For Co (fcc), the question was which thickness of a film with (001) faces would bring the net spin moment per atom to 1.78 μB, within 0.01 μB. Runs with PBEsol in GPAW 26.7.0 were made to settle it. Runs could be carried out only at 3.5, 8.7, 13.8 and 19 Å, so the search was restricted to these settings.

Starting at 13.8 Å, we found 1.69 μB. Too low, but one run alone did not reveal which way to move. A run at 8.7 Å followed and gave 1.71 μB. The direction was right, though the step was too small. A run at 3.5 Å, further along, gave 1.78 μB. With the result inside the tolerance around the target of 1.78 μB, the search finished after three runs.